Here the goal is a work function of 4.40 eV, to within 0.02 eV, and the candidates are 9 films that contain tellurium. Using PBEsol in Quantum ESPRESSO 7.5, we calculate them one at a time.

The table below collects the mean nearest-neighbour distance of each candidate, taken from earlier calculations.

```
candidate          crystal structure                    film  mean nearest-neighbour distance (Å)
NiPtTe2(11-20)                   R3m                   7.8 Å                               2.5146
RbMnTe2(100)                   I-4m2                   4.3 Å                               2.7735
Hf5Te2Se3(11-20)                   –  9 Å, Te at the surface                               2.6976
SnPb2Te2Se(11-20)              P-3m1                   6.6 Å                               3.0134
GeSb2Te4(10-11)                 R-3m                   3.7 Å                               2.8776
Pb2TeS(11-20)                   R-3m                   6.5 Å                               2.9440
PtTeSe(11-20)                   P3m1                   7.8 Å                               2.5125
Cr2SbTe(11-20)                 P-6m2                   6.0 Å                               2.6579
Li2GaPTe(110)                 P4/mmm                   7.6 Å                               2.5212
```

The choice is guided by a pattern seen earlier in films that contain tellurium. Those whose mean nearest-neighbour distance is larger mostly have a smaller work function.

We start with PtTeSe(11-20), which comes out at 5.05 eV.

That is too high, so the next pick has a larger mean nearest-neighbour distance: GeSb2Te4(10-11), at 2.8776 Å. It gives 4.89 eV.

The value lies above the target. A crystal with a larger mean nearest-neighbour distance should help, so SnPb2Te2Se(11-20) (3.0134 Å) is next, giving 4.27 eV.

On a straight line through the last two results, the target falls at a mean nearest-neighbour distance of about 2.9849 Å. So we try Pb2TeS(11-20), the closest one left at 2.9440 Å, and get 4.39 eV.

That matches the target of 4.40 eV, so this crystal is the one the search was after.